**Search over share of Pb replaced by Pd for a wanted density of states near the Fermi level in LaPb3 (Cu3Au type)**

For LaPb3 (Cu3Au type), find the share of Pb replaced by Pd that gives a density of states near the Fermi level of 0.527 states/eV per atom, within 0.020 states/eV per atom. Method LDA (VWN), program FLEUR MaX-R8.1. Relaxation of the structures was done earlier, with PBEsol. Choice of setting is restricted to 0, 33.3, 66.7 and 100 %.

Run 1, at 33.3 %, gives 0.622 states/eV per atom.

The result is too high. To find the direction, a run at 66.7 % follows: 0.540 states/eV per atom. This is within tolerance, and the search ends after two runs.